The goal is a crystal with a volume per atom of 26.569 Å³, within 0.300 Å³, from a pool of 11 crystals of space group P6/mmm that contain bismuth. Calculations with PBE, run in Quantum ESPRESSO 7.5, check the candidates one by one. The following table lists the known mean atomic mass of each candidate.

| candidate | mean atomic mass (u) |
|---|---|
| TlBi2 | 207 |
| BaBi2 | 185 |
| AgBi2 | 175 |
| Mg2Bi | 86 |
| MgBi2 | 147 |
| AuBi2 | 205 |
| Zn2Bi | 113 |
| In2Bi | 146 |
| Cd2Bi | 145 |
| HgBi2 | 206 |
| Pb2Bi | 208 |

The search is guided by earlier results for crystals of space group P6/mmm that contain bismuth, in which a higher mean atomic mass usually came with a larger volume per atom.

For Mg2Bi, the first candidate, the result is 26.229 Å³.

That is too low, so the next candidate should have a higher mean atomic mass: Zn2Bi, at 113 u. It gives 21.902 Å³.

The result for Zn2Bi moved away from the target, against the rule of thumb, so mean atomic mass is not all that counts. The search continues. Since the result is too low, the search turns to MgBi2, whose mean atomic mass is higher at 147 u. Its result is 30.530 Å³.

A straight-line estimate from the last two runs calls for a mean atomic mass of around 131 u. Next comes Cd2Bi, the nearest remaining candidate at 145 u, which gives 26.741 Å³.

This crystal meets the target, and the search stops here.